### Target band gap: a search over films with (11-20) faces that contain carbon

Calculations with r2SCAN in VASP are run on 11 films with (11-20) faces that contain carbon, one after the other, until one has a band gap of 0.91 eV within 0.06 eV. The table below lists the mean nearest-neighbour distance of each candidate from earlier calculations.

\begin{tabular}{lrrr}
\hline
candidate & crystal structure & film & mean nearest-neighbour distance (Å) \\
\hline
TaSiC2(11-20) & R3m & 6.4 Å & 1.884 \\
ZrSiC2(11-20) & R3m & 6.6 Å & 1.923 \\
TiSiC2(11-20) & P3m1 & 8.1 Å & 1.876 \\
Na2PdC2(11-20) & P-3m1 & 8.9 Å & 1.895 \\
CdSiTeC(11-20) & R3m & 7.8 Å & 2.067 \\
Si2GeSnC2(11-20) & P3m1 & 7.0 Å & 1.970 \\
Nb2CS(11-20) & P6\_3/mmc & 8.2 Å & 2.243 \\
TaMoC2(11-20) & P-6m2 & 4.4 Å & 2.087 \\
HfSiC2(11-20) & P3m1 & 8.4 Å & 1.909 \\
NaCNO(11-20) & R3m & 8.6 Å & 1.487 \\
Si2Ge2SnC(11-20) & P3m1 & 7.6 Å & 2.161 \\
\hline
\end{tabular}

The choice is guided by earlier results for films with (11-20) faces that contain carbon. In these, the band gap is mostly smaller where the mean nearest-neighbour distance is larger.

First candidate: HfSiC2(11-20). Result: 1.45 eV.

The value is above the target, so we pick a larger mean nearest-neighbour distance. Si2GeSnC2(11-20) has 1.970 Å and gives 0.00 eV.

A straight line through the last two results puts the target at a mean nearest-neighbour distance of about 1.932 Å. Of those left, ZrSiC2(11-20) is nearest, with 1.923 Å. It gives 0.93 eV.

This meets the target of 0.91 eV. The search ends here.